This section describes a search among 12 crystals of four elements for a mean nearest-neighbour distance of 2.8181 Å, allowing 0.0300 Å. Candidates are calculated one at a time with LDA in SIESTA.

The known values of the mean atomic mass for all candidates are collected in the table below.

```
candidate     structure  mean atomic mass (u)
Rb2TaNbO6         Fm-3m                  54.1
In3B2As3P2          R3m                  65.3
BaNaTa2O6        P4/mmm                  61.8
AlGa2Sb2As         P3m1                  80.8
HfNbAlC           P-3m1                  77.6
ZrSnSeS3           P3m1                  64.2
AuPdSn6Bi2           P2                 143.4
AlGaSbAs     I2_12_12_1                  73.3
Zn2Cd2Te3Se         R3m                 102.2
In2W2PC            Amm2                 106.7
Hg5TeSe2S2          R3m                 135.3
ZrHfTiTe6            R3                 120.4
```

For crystals of four elements, earlier results indicate that the mean nearest-neighbour distance is mostly larger where the mean atomic mass is higher. The choice of candidates follows this trend. The search opens with In2W2PC, which gives 2.4086 Å. We are below the target, so a crystal with a higher mean atomic mass comes next. For AuPdSn6Bi2, with 143.4 u, the value is 2.8162 Å. This crystal therefore meets the target of 2.8181 Å within the tolerance, and the search ends after two runs.